**Matching a wanted mean nearest-neighbour distance within crystals that contain oxygen**

The mean nearest-neighbour distance should be 1.91 Å, within 0.02 Å. Candidates: 14 crystals that contain oxygen, calculated in turn with MACE-MPA-0 in MACE.

The mean atomic mass is already known for every candidate:

\begin{tabular}{lrr}
\hline
candidate & structure & mean atomic mass (u) \\
\hline
ZnAl2Ga2CdO8 & C2/m & 35.7 \\
La5YTa2O14 & C2/m & 62.2 \\
HfTiMoO6 & Imm2 & 46.5 \\
Li2TaAsO6 & R3 & 36.6 \\
RbLiTa2O6 & R32 & 55.0 \\
Ba3HfTi2O9 & Cmm2 & 55.3 \\
KSrZrNbO6 & P4\_2/mmc & 40.7 \\
La4BiSbO4 & P4/mmm & 95.0 \\
HfSi3O8 & Cmmm & 32.6 \\
LiAgSb2O6 & R32 & 45.4 \\
Ti3SnO8 & Immm & 32.5 \\
CaPdSO & Pmmm & 48.6 \\
Bi6Sb2AsPCl2O8 & P1 & 90.1 \\
LiVP3HO10 & C2 & 19.5 \\
\hline
\end{tabular}

In earlier results for crystals that contain oxygen, mean atomic mass and mean nearest-neighbour distance mostly rise together: a higher mean atomic mass goes with a larger mean nearest-neighbour distance. The next candidate is chosen on that basis.

The first candidate is Bi6Sb2AsPCl2O8. Its mean nearest-neighbour distance comes out as 2.33 Å. The result is too high. Moving to a lower mean atomic mass, Ba3HfTi2O9 at 55.3 u gives 2.13 Å. To bring the value down, Li2TaAsO6 is chosen for its lower mean atomic mass (36.6 u). Result: 1.91 Å. This crystal is the one that was looked for, and the search ends.